The target is a volume per atom of 15.072 Å³, with a tolerance of 0.300 Å³, among 8 crystals that contain scandium. Each candidate is calculated in turn with PBEsol in the unnamed plane-wave code. The following table lists the known mean atomic mass of each candidate.

| candidate | structure | mean atomic mass (u) |
|---|---|---|
| ScFeO3 | R32 | 30 |
| K2ScBO4 | F-43m | 25 |
| ScIn3C3 | P-6m2 | 61 |
| BaCaScTaO6 | F-43m | 50 |
| ScGeBiTe2S2 | Imm2 | 92 |
| Y6ScAlN8 | C2/m | 45 |
| ScIn3N4 | R3m | 56 |
| ScGaO3 | R3 | 33 |

Guided by earlier results for crystals that contain scandium, the search assumes that a higher mean atomic mass mostly means a larger volume per atom.

For ScFeO3, the first candidate, the result is 10.850 Å³. The result falls short of the target. Moving to a higher mean atomic mass, the next candidate is BaCaScTaO6 (50 u), which gives 13.253 Å³. A straight line through the last two results puts the target at a mean atomic mass of about 65 u. Of the remaining candidates, ScIn3C3 comes nearest (61 u), and it gives 17.484 Å³. Following a straight line through the previous two results, a mean atomic mass of about 55 u should hit the target. The candidate nearest to that is ScIn3N4 (56 u), giving 15.135 Å³. The search ends here, since this crystal meets the target of 15.072 Å³.